Screening films that contain platinum for maximum atomic spin moment

Which of 9 films that contain platinum has a maximum atomic spin moment of 0.875 μB, within 0.070 μB? The maximum atomic spin moment is calculated with PBE in VASP 6.6.1, one candidate at a time. Geometries were taken from a prior relaxation with PBEsol. Earlier calculations provide the density of states near the Fermi level of all candidates. They are listed here.

```
candidate       crystal structure                     film  DOS within 0.2 eV of the Fermi level (states/eV per atom)
VPt3(100)                  I4/mmm                    7.7 Å                                                      1.119
MnPtSb2(11-20)                  –   8 Å, Pt at the surface                                                      0.613
CoNiPt(010)                  Imm2                    8.9 Å                                                      1.269
NiPt3(001)                   C2/c                    8.9 Å                                                      1.621
NiPt2(0001)             CdI2 type                   12.9 Å                                                      1.385
AlCoPtIr(110)                   –   8 Å, Pt at the surface                                                      1.165
MnPt6Mo(111)                    –   9 Å, Mo at the surface                                                      0.786
CoNi2CuPt(001)                  –  12 Å, Pt at the surface                                                      1.340
Fe3Co5Pt2(110)                  –  10 Å, Pt at the surface                                                      0.890
```

For films that contain platinum, earlier results link the density of states near the Fermi level to the maximum atomic spin moment: where the density of states near the Fermi level is higher, the maximum atomic spin moment is mostly smaller. The choice of candidates follows this.

The search starts with CoNi2CuPt(001), which gives 1.664 μB. Since the value is above the target, NiPt3(001) is chosen for its higher density of states near the Fermi level of 1.621 states/eV per atom. Its result is 0.918 μB. This is the crystal sought. The search took two runs.